Calculations with PBE in VASP 6.6.1 were used to find the strain along [100] under uniaxial stress at which TiTaO4 (I-4m2) attains a uniaxial stress of 2.07 GPa, within 0.20 GPa. Calculations can be performed only at the following settings: -2, -1, +1 and +2 %.

The first run, at -2 %, gave -2.97 GPa. Because more stretching needs more tensile stress, a value that is too low indicates on which side the next setting should lie. Accordingly, +1 % was tried, with a result of 0.73 GPa. By a linear estimate, the target is reached at about +2.1 %. The run at the nearest setting, +2 %, yielded 2.00 GPa. This lies within the tolerance, and the search was ended after three runs.